Target: a surface energy of 1.76 J/m², within 0.06 J/m², among 11 films that contain aluminium. Calculations are PBE in VASP 6.6.1, one candidate per run.

The mean nearest-neighbour distance for every candidate is known from previous runs. Here they are:

```
candidate          crystal structure    film  mean nearest-neighbour distance (Å)
Al2Ga3Sb2As3(100)              I-4m2   8.4 Å                               2.5197
AlGa4P5(100)                     I-4  17.4 Å                               2.3796
Sc2AlN3(001)                    Immm   9.2 Å                               2.0615
Al2GaInN4(010)                    Cm   4.9 Å                               1.8839
Al2CoCu(010)                  Pmc2_1  10.2 Å                               2.4481
CaAl2InAs(11-20)                P3m1   6.6 Å                               2.7337
Al3NiCu(11-20)                  P3m1   4.1 Å                               2.4500
GaAlN2(010)                       Cm   7.9 Å                               1.8713
Al2In3Sb3As2(100)               Imm2   8.9 Å                               2.6568
Sc5AlN6(100)                    C2/m  13.4 Å                               2.1636
Al4InSb5(11-20)                  R3m   6.7 Å                               2.7056
```

Among films that contain aluminium, a larger mean nearest-neighbour distance has mostly gone with a lower surface energy in earlier results, so I let that guide the choice.

The first candidate is Al4InSb5(11-20), and its surface energy comes out as 0.50 J/m². Too low. I moved to Sc5AlN6(100), whose mean nearest-neighbour distance is smaller (2.1636 Å), and got 1.04 J/m². That is too low, so next is a crystal with a smaller mean nearest-neighbour distance: Al2GaInN4(010), at 1.8839 Å. It gives 1.74 J/m². That matches 1.76 J/m² within tolerance, so I have my crystal.